Here we search for one setting. What pressure brings the mean nearest-neighbour distance of KF (rock salt) to 2.50 Å? We accept any result within 0.01 Å. The runs use ABINIT 10.8.3 with PBE. Our choice is limited to 0, 4, 8 and 12 GPa. Any other setting is outside what we can compute.

Our starting point is 0 GPa. There the value is 2.71 Å. Physics tells us that pressure usually brings the atoms closer together. The value is too high, so we step to 8 GPa. The result is 2.55 Å.

A linear estimate from the last two runs puts the target near 10.5 GPa. We take the closest setting we have, 12 GPa. The result is 2.50 Å. That is within the tolerance, so the search ends.

Below, each run appears once, in the order in which it was made.

```json
[
  {"pressure (GPa)": 0, "mean nearest-neighbour distance (Å)": 2.71},
  {"pressure (GPa)": 8, "mean nearest-neighbour distance (Å)": 2.55},
  {"pressure (GPa)": 12, "mean nearest-neighbour distance (Å)": 2.50}
]
```